This section seeks the pressure for which AlInO3 (P6_3/mmc) attains a band gap of 2.363 eV, allowing a deviation of 0.020 eV. The band gap is calculated with PBEsol+D3(BJ) using SIESTA 5.4.2. Runs were possible at 0, 3, 6 and 9 GPa only, and the discussion below is confined to these settings.

A first run is made at 9 GPa, yielding 2.550 eV. An extreme setting was chosen for the first run, and the result exceeds the target. Consequently the search is confined to one side of the range. The next run, at 3 GPa, returns 2.351 eV. The result at 3 GPa, 2.351 eV, lies within the tolerance of the target, so that two runs suffice. Between the runs, interpolation gives about 3.36 GPa as the setting at which the value would be exactly 2.363 eV.